Matching a desired band gap within crystals of space group P-1

We search 9 crystals of space group P-1 for a band gap of 3.32 eV within 0.10 eV. The band gap of each candidate is calculated separately with HSE06@PBE in GPAW. The geometries used here come from an earlier relaxation with PBEsol. The table gives the known mean atomic mass for every candidate.

| candidate | mean atomic mass (u) |
|---|---|
| TaNbO5 | 51 |
| La3SiI5 | 120 |
| In2PO5 | 43 |
| SiGe2SnO8 | 35 |
| Tl2SnSe3 | 127 |
| K2SnSe3 | 72 |
| Na4SnO4 | 31 |
| Zn2AsHO5 | 32 |
| SiGeSn2O8 | 39 |

Among crystals of space group P-1, a higher mean atomic mass mostly goes with a smaller band gap. This is known from earlier results. We use it to choose the next candidate.

1. The first candidate is SiGe2SnO8, with a band gap of 3.69 eV.
2. This result is too high, so the next candidate should have a higher mean atomic mass. It is In2PO5, with a mean atomic mass of 43 u, and gives 3.26 eV.

This crystal meets the target within the tolerance. The search is complete.